Which of 13 crystals that contain selenium has a maximum atomic spin moment of 1.563 μB, within 0.050 μB? We answer this by calculating one candidate at a time with r2SCAN+D3(BJ) in VASP 6.6.1.

We begin from values obtained in earlier calculations. The mean nearest-neighbour distance of each candidate is shown below.

```
candidate,structure,mean nearest-neighbour distance (Å)
VPt2Te3Se3,P3m1,2.594
VW3Se2S6,P3m1,2.412
V3SnSe8,P-3m1,2.535
CuSe2O5,C2/c,1.732
NbReSe2S2,P-6m2,2.489
Nd2SeO2,P-3m1,2.483
VSe2,R3m,2.489
V2WSe4S2,P3m1,2.456
VSnSe2S2,P3m1,2.518
VSnSe4,P2/m,2.562
VSnSe2S2,Pm,2.462
HfVSe4,P-3m1,2.585
VSe2,CdI2 type,2.468
```

For crystals that contain selenium, earlier results indicate that the maximum atomic spin moment is mostly larger when the mean nearest-neighbour distance is larger. The next candidate is chosen with this in mind.

Run 1: VW3Se2S6, which gives 1.007 μB.

The value falls short of the target. A candidate with a larger mean nearest-neighbour distance is VPt2Te3Se3 (2.594 Å), and its result is 1.953 μB.

From a linear estimate through the two most recent results, the target should lie at a mean nearest-neighbour distance of about 2.519 Å. The next candidate is VSnSe2S2 (P3m1), with 2.518 Å, and it gives 1.387 μB.

Joining the two latest results by a straight line, we expect the target near a mean nearest-neighbour distance of 2.542 Å. We take V3SnSe8, whose mean nearest-neighbour distance of 2.535 Å is nearest, and obtain 1.440 μB.

The result is below the target. We therefore choose a candidate with a larger mean nearest-neighbour distance, namely HfVSe4 (2.585 Å), and obtain 1.450 μB.

After five runs, the search comes to an end without finding the crystal. With a target of 1.563 μB, the results and the guiding rule narrow the mean nearest-neighbour distance to the range from 2.585 Å to 2.594 Å. None of the candidates not yet computed lies inside it. The result closest to the target was that of HfVSe4, at 1.450 μB.